# Searching crystals of the CsCl type that contain nickel for a wanted elastic constant C12

Question for this entry: which of the 8 crystals of the CsCl type that contain nickel reaches an elastic constant C12 of 156 GPa (within 2 GPa)? Each candidate gets its own PET-OMat-S calculation in UPET. The volume per atom for every candidate is known from previous runs. Here they are:

| candidate | volume per atom (Å³) |
|---|---|
| InNi | 15.59 |
| NiGe | 13.11 |
| GaNi | 12.35 |
| BeNi | 8.82 |
| NiSn | 16.33 |
| ZnNi | 12.02 |
| AlNi | 12.02 |
| TiNi | 13.56 |

Earlier results for crystals of the CsCl type that contain nickel show that those with a larger volume per atom mostly have a lower elastic constant C12. I use this to choose the next candidate. Starting with GaNi, I get an elastic constant C12 of 136 GPa. That is too low, so next is a crystal with a smaller volume per atom: BeNi, at 8.82 Å³. It gives 157 GPa. That matches 156 GPa within tolerance, so I have my crystal.